To find the biaxial strain in the (001) plane that gives InCu6Bi (Pmm2) a density of 9.25 g/cm³ within 0.01 g/cm³, I ran PBE calculations in VASP 6.6.1. Runs are possible only at -1.5, 0, +1.5 and +3 %.

The first run, at 0 %, gives 9.41 g/cm³.

The value so far is too high. Since stretching a crystal usually lowers its density, the next run was +1.5 %, which gave 9.32 g/cm³.

A straight line through the last two runs reaches the target at about +2.7 %. The nearest available setting is +3 %, which gives 9.25 g/cm³.

That is close enough to 9.25 g/cm³, so no further runs are needed.